There are 9 crystals that contain tungsten to choose from. We want one with a density of states near the Fermi level of 0.496 states/eV per atom, give or take 0.020 states/eV per atom. Each candidate is calculated in turn with revTPSS in VASP. The atom positions and cell shapes come from an earlier relaxation with r2SCAN.

One property is known from the start: the mean atomic mass. The table lists it for every candidate.

| candidate | mean atomic mass (u) |
|---|---|
| WMoSi3Ge (P4mm) | 72.8 |
| RuWCN (P6_3mc) | 77.7 |
| TaWMoN3 (Amm2) | 83.8 |
| TaWMo2C4 (P3m1) | 75.6 |
| ZrWSiGe (Pmm2) | 93.9 |
| TiAl6W (C2/m) | 49.2 |
| TaWCN (P3m1) | 97.7 |
| NbW3 (Cu3Au type) | 161.1 |
| NbWSi2Ge2 (C2/m) | 79.7 |

Earlier results give a useful hint, at least for crystals that contain tungsten. The mean atomic masses and densities of states near the Fermi level mostly move together. So a candidate with a higher mean atomic mass likely has a higher density of states near the Fermi level. The search begins with NbW3. The calculation gives 1.452 states/eV per atom. To bring the value down, we need a lower mean atomic mass. TaWMoN3 has 83.8 u and gives 0.461 states/eV per atom. That is too low. So the next crystal should have a higher mean atomic mass. We pick ZrWSiGe, with 93.9 u. It gives 0.501 states/eV per atom. This crystal is the one that was sought, and the search stops.